We search for the biaxial strain in the (0001) plane that brings the band gap of La4Y2O9 (R3) to 5.955 eV, within 0.007 eV, using B3LYP+D3(BJ)-ATM calculations in the unnamed plane-wave code. The crystal structures were relaxed beforehand with PBEsol. Runs can be made at -1, -0.5, 0, +0.5 and +1 % and at no other settings.

Starting at +1 %, the result is 5.831 eV. With the value of the first run too low at the extreme setting, the search can proceed in one direction only. It continues with +0.5 %, giving 5.868 eV. A straight line through the two latest results meets the target near −0.68 %, so −0.5 % is run next. It gives 5.939 eV. The last step went the right way but not far enough, so −1 % is next. It gives 5.975 eV. No available setting reaches the target of 5.955 eV within tolerance. The results for the neighbouring settings −1 % and −0.5 % bracket it, but neither is close enough. The closest is −0.5 %, with 5.939 eV, and a straight line between the two results reaches the target at about −0.72 %.